# Search over biaxial strain in the (0001) plane for a target volume per atom of TeO3 (R-3c)

The aim is a volume per atom of 11.62 Å³ for TeO3 (R-3c), within 0.04 Å³, and the biaxial strain in the (0001) plane needed for it is determined by calculation (SevenNet-0, SevenNet 0.13.0). The runs are limited to -4.5, -3, -1.5 and 0 %, and no other settings can be calculated.

A first run was made at 0 %, giving 12.09 Å³. The value obtained so far is too high. Since stretching a crystal usually gives it more volume, the next run is made with −3 %, which gives 11.60 Å³. The value is accepted, since it falls within the tolerance of the target. The search ends after two runs.